Using MACE with MACE-MPA-0, we search for the pressure at which TiAlBi2O6 (P4/mmm) reaches a density of 8.321 g/cm³, within 0.020 g/cm³. Calculations are available only at the following settings: 0, 3, 6 and 9 GPa.

Our starting point is 3 GPa, which gives 8.457 g/cm³. The value so far is too high. Since pressure raises the density, the next setting should lie on the side this indicates, so we try 0 GPa. It gives 8.313 g/cm³. This is within the tolerance of the target, so the search ends here. For exactly 8.321 g/cm³, interpolation between the runs gives about 0.17 GPa.